At which strain along [100] under uniaxial stress does Hf5NbN6 (C2/m) reach a mean nearest-neighbour distance of 2.2194 Å, within 0.0002 Å? We answer this with PBEsol calculations in VASP. We can run at -2, -1, 0, +1 and +2 % only.

A first run at 0 % returns 2.2162 Å. The value so far is too low. Since stretching a crystal usually moves its atoms apart, the next run uses +1 %, which gives 2.2190 Å. Not far enough yet. The next run, at +2 %, yields 2.2195 Å. Since this falls within the tolerance, no further run is needed. By interpolation, the setting for exactly 2.2194 Å is about +1.80 %.